# Which of the crystals that contain lanthanum has the wanted minimum direct gap

Among 15 crystals that contain lanthanum, we looked for one with a minimum direct gap of 4.14 eV, allowing 0.20 eV, and evaluated the candidates one by one with HSE06 in the unnamed plane-wave code. The mean nearest-neighbour distance of every candidate is available from earlier calculations and is collected here.

| candidate | structure | mean nearest-neighbour distance (Å) |
|---|---|---|
| La2AlInO6 | R-3 | 2.0321 |
| LaBiO4 | C2/c | 2.0977 |
| LaSc3InN5 | Imm2 | 2.2358 |
| Ba2LaNbO6 | C2/m | 2.1728 |
| LaGa2Ag3O6 | C2/m | 2.0705 |
| LaNbO4 | C2/c | 1.9613 |
| LaSiO | R-3m | 2.4035 |
| LaNbO4 | I4_1/a | 1.9634 |
| LaZnAuSb2 | P3m1 | 2.7936 |
| LaAgO2 | R-3m | 2.1421 |
| Ba2LaTaO6 | R-3 | 2.1791 |
| Ba2LaTaO6 | Fm-3m | 2.2419 |
| LaLuSe3 | Pnma | 2.8118 |
| LaTaO4 | Pbca | 2.0355 |
| La2TaN3O | Immm | 2.1401 |

In earlier results for crystals that contain lanthanum, the minimum direct gap was mostly smaller where the mean nearest-neighbour distance was larger. The search uses this as a guide. A first calculation for LaBiO4 yields a minimum direct gap of 2.69 eV. Too low, so a smaller mean nearest-neighbour distance was needed next. LaNbO4 (C2/c), with a mean nearest-neighbour distance of 1.9613 Å, yields 5.53 eV. The last two results, taken on a straight line, call for a mean nearest-neighbour distance near 2.0281 Å, and the best match remaining, La2AlInO6 with 2.0321 Å, gives 6.06 eV. With La2AlInO6 the value moved the wrong way, so the mean nearest-neighbour distance is not the only factor at work, and we carried on with the remaining candidates. Since the result is too high, we chose LaGa2Ag3O6, whose mean nearest-neighbour distance is larger at 2.0705 Å, and obtained 2.25 eV. Since the result is too low, we chose LaTaO4, whose mean nearest-neighbour distance is smaller at 2.0355 Å, and obtained 4.14 eV. With this the target of 4.14 eV is met within the tolerance, and this crystal is the answer.